Calculations with PBE in GPAW determine at which pressure the minimum direct gap of RbPbBr3 (cubic perovskite) reaches 1.081 eV within 0.050 eV. Runs exist for 0, 2, 4 and 6 GPa and for no other setting.

At 2 GPa, the first run yields 1.355 eV. The result is above the target. To find the direction, a second run is made at 0 GPa, which gives 1.704 eV. A straight line through the last two runs reaches the target at about 3.6 GPa. The nearest available setting, 4 GPa, gives 1.046 eV. This is within tolerance of the target, and the search ends.